The search covers 9 crystals that contain hafnium. The target is a formation energy of −1.33 eV/atom with a tolerance of 0.09 eV/atom, and each candidate is calculated singly with PW91 in SIESTA 5.4.2. The candidates and their known mean atomic masses are listed below.

\begin{tabular}{lrr}
\hline
candidate & structure & mean atomic mass (u) \\
\hline
Hf2TaNbV8 & R3m & 87 \\
ZrHfMo4N6 & C2/m & 61 \\
HfNb2N3 & I4/mmm & 68 \\
ZrHfCN & P3m1 & 74 \\
HfNbN & P3m1 & 95 \\
HfSnO4 & I4\_1/a & 60 \\
SrCaHf2O6 & P4/mmm & 58 \\
HfSiO4 & I4\_1/amd & 45 \\
Ba4ZrHfPb2O12 & I4/mmm & 71 \\
\hline
\end{tabular}

Earlier results for crystals that contain hafnium show that a higher mean atomic mass mostly goes with a higher formation energy. This trend guides the choice of candidates.

HfSnO4 is calculated first. The result is −2.49 eV/atom. Since the result is too low, a candidate with a higher mean atomic mass is chosen. ZrHfCN has a mean atomic mass of 74 u and gives −1.37 eV/atom. This crystal is therefore the one sought, and the search ends.